Ti2ZnCdO6 (R3): biaxial strain in the (0001) plane required for a given in-plane stress

The biaxial strain in the (0001) plane is sought at which the in-plane stress of Ti2ZnCdO6 (R3) comes to 1.82 GPa, within 0.40 GPa. The in-plane stress is calculated with MACE-MPA-0 in MACE. Restriction: the setting is limited to -1, -0.5, +0.5 and +1 %.

At -0.5 %, the first run gives -1.78 GPa.

The value is too low. Given that more stretching needs more tensile stress, the appropriate next setting is +0.5 %. The run with +0.5 % gives 1.75 GPa.

That meets the target of 1.82 GPa within the tolerance, so no further run is needed.